This entry determines, by r2SCAN calculations in VASP, the biaxial strain in the (0001) plane at which La3Ag3Si2Ge (P-6) attains a volume per atom of 23.124 Å³ within 0.030 Å³. I can only run calculations at the following settings: -1, -0.5, 0, +0.5 and +1 %.

At 0 % the result is 23.071 Å³. I next try +0.5 %, because the current value is too low and stretching a crystal usually gives it more volume. The run gives 23.211 Å³. No available setting meets the target. The neighbouring settings 0 % and +0.5 % give results on either side of 23.124 Å³, and neither is close enough. I report 0 % as the closest, with 23.071 Å³, and estimate by linear interpolation that the target would be reached at about +0.19 %.